Screening of crystals that contain boron for a specified band gap

This memo sets out a search among 10 crystals that contain boron for a band gap of 2.3 eV within 0.1 eV, calculating one candidate at a time with LDA in SIESTA 5.4.2. All structures were first relaxed at the rev-vdW-DF2 level.

The candidates and their known mean atomic masses are listed below.

```
candidate,structure,mean atomic mass (u)
AlB3PN3,Imm2,16.55
BN,NiAs type,12.41
B6SbN5,R32,21.39
GaBSbN3,P3m1,40.72
AlB5N6,Cm,13.76
GaB3P2N2,P3m1,24.01
Al2B4As3N3,P3m1,30.33
AlGa3B2N6,Amm2,28.48
AlBN2,Pmma,16.45
Al3B2AsN6,P3m1,21.79
```

The selection draws on earlier results for crystals that contain boron, in which a higher mean atomic mass has mostly been accompanied by a smaller band gap.

1. We began with AlB5N6, which gives 2.5 eV.
2. Being too high, this points towards a higher mean atomic mass. The candidate AlBN2, with a mean atomic mass of 16.45 u, gives 2.4 eV.

This is the crystal sought, and the search ends after two runs.